### Finding the biaxial strain in the (0001) plane that gives Al3In3PN5 (P3m1) the right mean nearest-neighbour distance

This search looks for the biaxial strain in the (0001) plane that brings the mean nearest-neighbour distance of Al3In3PN5 (P3m1) to 2.000 Å, to within 0.001 Å, using PBEsol in VASP 6.6.1. Because runs can only be performed at -0.75, 0, +0.75 and +1.5 %, the question comes down to choosing among these settings.

The first run, at 0 %, gives 2.005 Å.

So far the result is too high. Physics offers a guide here: stretching a crystal usually moves its atoms apart. Following that hint, the next run uses -0.75 % and yields 2.000 Å.

This result is close enough to the target of 2.000 Å, and the search stops.